## A hunt through magnesium-doped crystals that contain oxygen for a target change in volume per atom

Out of 14 magnesium-doped crystals that contain oxygen, which one comes to a change in volume per atom of −1.735 %, within 0.100 %? We check the candidates one after another with r2SCAN in the unnamed code.

The distance to the site's neighbours of every candidate is known from previous calculations. Here they are:

| candidate | crystal structure | defect | mean distance to neighbours (Å) |
|---|---|---|---|
| ZrO2 | P2_1/c | Mg-doped, cell of 24 atoms | 2.180 |
| TiO2 | I4_1/amd | Mg-doped, cell of 30 atoms | 2.053 |
| Li6BrClO2 | P4/mmm | Mg-doped, cell of 30 atoms | 1.965 |
| PbTiO3 | P4mm | Mg-doped, cell of 40 atoms | 2.039 |
| Ba2CuO2F | R-3m | Mg-doped, cell of 42 atoms | 1.878 |
| LiGeBO4 | I-4 | Mg-doped, −1.2% biaxial strain in the (001) plane, cell of 56 atoms | 1.976 |
| YTaO4 | C2/c | Mg-doped, cell of 24 atoms | 2.356 |
| InGaZnO4 | R3m | Mg-doped, cell of 49 atoms | 1.994 |
| ZnCdO2 | P-4m2 | Mg-doped, cell of 32 atoms | 1.979 |
| ScB3O6 | C2 | Mg-doped, cell of 40 atoms | 2.196 |
| Na2O | antifluorite | Mg-doped, cell of 48 atoms | 2.079 |
| SiO2 | rutile | Mg-doped, cell of 48 atoms | 1.938 |
| LiO | P6_3/mmc | Mg-doped, cell of 32 atoms | 2.003 |
| LaLuY2O6 | P3m1 | Mg-doped, cell of 40 atoms | 2.435 |

For magnesium-doped crystals that contain oxygen, earlier results show that distance to the site's neighbours and change in volume per atom tend to move in opposite directions: a larger distance to the site's neighbours mostly means a smaller change in volume per atom. We use this to pick the next candidate.

1. We start with Mg-doped Na2O, which comes out at 0.739 %.
2. The result is above the target, so we turn to a crystal with a larger distance to the site's neighbours, namely Mg-doped YTaO4 (2.356 Å), which gives −1.756 %.

That matches the target of −1.735 %, so this crystal is the one the search was after.